For LiNbO3 (R3c), we need the biaxial strain in the (0001) plane at which its mean nearest-neighbour distance comes to 1.922 Å within 0.002 Å. We find it with PET-OMat-S runs in UPET 0.3.1. The available settings are -2, -1, 0, +1 and +2 %, and runs are limited to these.

At -1 %, the first result is 1.930 Å. The value so far is too high. Since stretching a crystal usually moves its atoms apart, the next run uses -2 %, which gives 1.923 Å. Since this falls within the tolerance, no further run is needed.